Task: find the number of layers at which the minimum direct gap of SnO (Pmn2_1) reaches 2.30 eV, within 0.04 eV. Each trial is an LDA calculation in Quantum ESPRESSO. The crystal structures were relaxed beforehand with PBE+D3(BJ), a different method from the one used for these values. Keep in mind that calculations are possible at 1, 2, 3 and 4 layers only.

A first calculation at 1 layer yields 2.81 eV.
Since the starting setting was an extreme one and its result came out too high, the search can only move in one direction. Trying 3 layers gives 2.10 eV.
With the target between the values at 1 layer and 3 layers, a run at 2 layers, which lies between them, gives 2.31 eV.
With this, the result is within the tolerance and we stop after three runs.